To find which of 10 crystals of space group C2 reaches a density of 5.648 g/cm³ (within 0.200 g/cm³), candidates were run one by one with PBEsol in GPAW.

Each candidate's mean atomic mass is available beforehand, as listed here.

| candidate | mean atomic mass (u) |
|---|---|
| In4AgAuSn4 | 123.90 |
| Ti2FeSeS2 | 49.11 |
| Si5Ge2C3 | 32.17 |
| BaLaBiI8 | 136.40 |
| CsRbPdBr3Cl3 | 74.54 |
| In4NiAuSn4 | 118.98 |
| Si2SeS3 | 38.55 |
| Cd2CuAg3Sn2Se8 | 92.57 |
| W2Mo4Si3 | 92.86 |
| Cu3Au2Sn | 117.21 |

As earlier results for crystals of space group C2 show, a higher mean atomic mass usually means a higher density. Candidates are chosen with this in mind.

BaLaBiI8 was calculated first and gives 6.002 g/cm³.

That is too high, so a crystal with a lower mean atomic mass is next: In4AgAuSn4, with a mean atomic mass of 123.90 u. It gives 8.430 g/cm³.

The result for In4AgAuSn4 moved away from the target, against the rule of thumb, so mean atomic mass is not all that counts. The search continues. Next, Cd2CuAg3Sn2Se8, picked for its lower mean atomic mass of 92.57 u because the last value was too high. It returns 5.840 g/cm³.

That matches the target of 5.648 g/cm³, and the search ends after three runs.